**Finding the strain along [100] under uniaxial stress that gives SnSe (Pnma) a target mean nearest-neighbour distance**

We want the strain along [100] under uniaxial stress at which SnSe (Pnma) has a mean nearest-neighbour distance of 2.8179 Å, to within 0.0007 Å. The runs use rVV10 in the unnamed plane-wave code. The available settings are -1.6, -0.8, 0, +0.8 and +1.6 %. There are no runs at any other setting.

The first calculation, at 0 %, yields 2.8138 Å. Current value: too low. The physics says that stretching a crystal usually moves its atoms apart, so the next setting is +1.6 %, and it yields 2.8199 Å. Draw a straight line through the last two points: it hits the target near +1.08 %. We take +0.8 %, the closest setting, and get 2.8165 Å. So the target of 2.8179 Å is bracketed by the neighbours +0.8 % and +1.6 %, yet both fall outside the tolerance. That ends the search with no setting found. +0.8 % is closest, giving 2.8165 Å. On a straight line between the two, the target would sit at about +1.13 %.